## Tuning the mean nearest-neighbour distance of Si (P6_3/mmc) by strain along [1-100] under uniaxial stress

The question is at which strain along [1-100] under uniaxial stress the mean nearest-neighbour distance of Si (P6_3/mmc) reaches 2.3440 Å, within 0.0010 Å. I answer it with PBEsol calculations in Quantum ESPRESSO. Only the following settings can be run: -1, -0.5, 0, +0.5 and +1 %.

My first setting was −1 %, which gives 2.3363 Å. Status: the value is too low. From physics, stretching a crystal usually moves its atoms apart. I therefore ran 0 % next, which returned 2.3471 Å. The straight line through the last two results meets the target at about −0.29 %. At −0.5 %, the closest setting, the result is 2.3416 Å. No setting meets the target. The target of 2.3440 Å lies between the results for −0.5 % and 0 %, which are neighbours, but neither is within tolerance. The closest is −0.5 % with 2.3416 Å. A straight line between the two results reaches 2.3440 Å at about −0.28 %.

Below is a summary of each run mentioned so far, kept in the order they were made.

```
strain (%)  mean nearest-neighbour distance (Å)
−1                                       2.3363
0                                        2.3471
−0.5                                     2.3416
```